# Finding the thickness of a film with (11-20) faces that gave ZnCdHgSe3 (P3m1) a set electron affinity

Calculations with PBEsol in VASP were used to find the thickness of a film with (11-20) faces that brought the electron affinity of ZnCdHgSe3 (P3m1) to 4.293 eV, within 0.030 eV. Only the settings 4.2, 6.3, 8.4 and 10.5 Å were available for runs.

Started at 10.5 Å. Result: 4.566 eV.

The result of the first run, made at an end of the range of settings, was too high. That left only the settings on one side. 6.3 Å was tried next and gave 4.283 eV. That met the target within the tolerance. The search was closed after two runs.